The task in this entry is to find, among 9 crystals that contain tin, one whose band gap is 3.8 eV within 0.2 eV. Each candidate is calculated separately with r2SCAN in the unnamed code. The following table collects the mean nearest-neighbour distances of the candidates, taken from earlier calculations.

| candidate | structure | mean nearest-neighbour distance (Å) |
|---|---|---|
| Ti2SnPbO6 | I4mm | 1.96 |
| Ba2ScSnO6 | Fm-3m | 2.24 |
| CuAuPd4Sn2 | Pmmm | 2.78 |
| HfSnO4 | I4_1/a | 2.00 |
| SnSiO4 | F-43m | 1.66 |
| SiGe2Sn3N8 | Cm | 1.96 |
| Si2SnO6 | C2 | 1.65 |
| Hf3SnO8 | Cmmm | 2.19 |
| HfSn3O8 | I-42m | 2.01 |

Earlier results for crystals that contain tin show that those with a larger mean nearest-neighbour distance mostly have a smaller band gap, and I use this to guide the choice.

CuAuPd4Sn2 comes first and gives 0.0 eV. Since the result lies below the target, I choose a candidate with a smaller mean nearest-neighbour distance. It is Ti2SnPbO6 (1.96 Å), and the result is 1.4 eV. The value falls short of the target. Next comes Si2SnO6, with a smaller mean nearest-neighbour distance of 1.65 Å, and it gives 4.1 eV. From the last two results, a straight line points to a mean nearest-neighbour distance of about 1.68 Å. I take SnSiO4, whose mean nearest-neighbour distance of 1.66 Å is the closest remaining, and get 3.8 eV. With this result the crystal matches the target, and I stop.